To find the pressure that gives Pd2Pt2Si3Ge (Pm) a lattice parameter b of 3.456 Å within 0.006 Å, I ran PBEsol calculations in GPAW. Runs are possible only at 0, 5, 10, 15 and 20 GPa.

The first run, at 0 GPa, gives 3.570 Å. The value so far is too high. Since pressure usually shortens the lattice parameters, the next run was 10 GPa, which gave 3.510 Å. A linear estimate through the last two runs gives about 19.0 GPa. 20 GPa is the nearest setting there, with 3.459 Å. The result is within the tolerance. The search is finished after three runs.